### Finding the biaxial strain in the (001) plane at which TaNbN2 (Imm2) reaches a target mean nearest-neighbour distance

The mean nearest-neighbour distance of TaNbN2 (Imm2) depends on the biaxial strain in the (001) plane. Using PBEsol in GPAW, we search for the setting that brings it to 2.25 Å, within 0.01 Å. Calculations can be carried out only at the following settings: -3, -1.5, 0, +1.5 and +3 %.

We begin at 0 % and obtain 2.21 Å. It is known that stretching a crystal usually moves its atoms apart. With the present value too low, the search therefore continues with +1.5 %, and the result is 2.23 Å. According to a straight line through the last two points, the target lies at roughly +3.0 %. At +3 %, the nearest available setting, the value is 2.25 Å. Since this is within the tolerance, the search is complete.